Our goal here is a density of states near the Fermi level of 0.42 states/eV per atom for Na (bcc), within 0.01 states/eV per atom. We vary the pressure and calculate each setting with WC in Elk. The structures we start from come out of an earlier relaxation with PBE, not with the method used here. The settings we can actually compute are 0, 2, 4 and 6 GPa, and that is the full list.

Our first try is at 0 GPa, and it comes out at 0.47 states/eV per atom. Starting at an end of the range, we get a value that is too high. That leaves one direction to search in. 2 GPa comes next and gives 0.42 states/eV per atom. That falls inside the tolerance around the target, and we are done after two runs.